We want to find which of 15 crystals of space group P6_3/mmc that contain carbon has a volume per atom of 12.14 Å³, within 0.30 Å³. We calculate the volume per atom for one candidate at a time with PBEsol in GPAW 26.7.0.

The following table gives the mean atomic mass for each candidate, which is known before the search.

| candidate | mean atomic mass (u) |
|---|---|
| Hf2CS | 100 |
| ReC2 | 70 |
| Ta2GaC | 111 |
| Mo2AlC | 58 |
| Nb2GeC | 68 |
| Ti2CS | 35 |
| Ti2TaAlC2 | 55 |
| HfNb4C3 | 73 |
| Nb2InC | 78 |
| Ti2AlC | 34 |
| Zr2TaC2 | 77 |
| AlMo3C2 | 56 |
| ScMoC2 | 41 |
| Sb2CS | 72 |
| Hf2TlC | 143 |

The choice follows a trend from earlier results. In crystals of space group P6_3/mmc that contain carbon, the volume per atom is mostly larger when the mean atomic mass is higher.

We start with ScMoC2, whose volume per atom comes out at 10.83 Å³.

To raise the result, we look for a crystal with a higher mean atomic mass. AlMo3C2, at 56 u, gives 12.22 Å³.

The search stops here, after two runs, because this crystal meets the target closely enough.